Which biaxial strain in the (0001) plane brings the mean nearest-neighbour distance of Li2NbBiO6 (R-3) to 1.979 Å? We accept anything within 0.001 Å. To find out, we run PBE in Quantum ESPRESSO. The catch is that runs exist for -1, -0.5, 0, +0.5 and +1 % and for nothing in between.

We start at −1 %. The result is 1.972 Å. The value came out too low. What we know is that stretching a crystal usually moves its atoms apart. So −0.5 % is the sensible next step. It gives 1.979 Å. This is close enough to 1.979 Å. We are done, after two runs.